A target volume per atom among crystals of space group R3

Using the chgnet package and CHGNet 0.3.0, the volume per atom of 12 crystals of space group R3 is calculated one candidate at a time until a value of 12.9 Å³ within 0.3 Å³ is found. Each candidate is listed below with its known mean atomic mass.

| candidate | mean atomic mass (u) |
|---|---|
| Al4Ni3Pt | 59.89 |
| MnFe2BiO6 | 47.16 |
| Si7Sn | 39.41 |
| Li2NbSbO6 | 32.45 |
| Fe3TeO6 | 39.11 |
| InFe2BiO6 | 53.15 |
| Sc2TiBiO6 | 44.28 |
| Mn3CoSi4 | 42.01 |
| InNi2SbO6 | 45.00 |
| Li2TiMoO6 | 25.37 |
| LuAl2GaO6 | 39.47 |
| WGe3Pb3O12 | 63.96 |

The choice is guided by earlier results for crystals of space group R3, in which a higher mean atomic mass mostly came with a larger volume per atom.

The first candidate is Li2NbSbO6, with a calculated volume per atom of 10.9 Å³. A higher mean atomic mass is sought because the last value is too low. The candidate LuAl2GaO6 (39.47 u) is taken and gives 10.2 Å³. For LuAl2GaO6, the result departs from the target, against the expected tendency. This shows that more than the mean atomic mass is involved. The search proceeds. As the last value lies below the target, MnFe2BiO6, with a higher mean atomic mass of 47.16 u, follows. It yields 12.0 Å³. From a straight line through the two most recent points, a mean atomic mass of about 51.00 u is expected to meet the target. Among those left, InFe2BiO6 (53.15 u) is nearest, and its result is 12.3 Å³. With the result too low, Al4Ni3Pt is calculated next, as its mean atomic mass of 59.89 u is higher. The value obtained is 13.1 Å³. This is the crystal that was looked for. The search is concluded after five runs.